The question is which pressure brings the mean nearest-neighbour distance of CuPd (CsCl type) to 2.514 Å, within 0.003 Å. Each run uses PET-OMAD-S in UPET 0.3.1. The search is limited to runs at 0, 4, 8, 12 and 16 GPa.

At 0 GPa, the result is 2.565 Å. The value so far is too high. Since pressure usually brings the atoms closer together, the next run uses 8 GPa, which gives 2.528 Å.

A linear estimate from the last two runs puts the target near 11.0 GPa. The closest setting, 12 GPa, yields 2.513 Å. The result lies within tolerance, and the search is complete after three runs.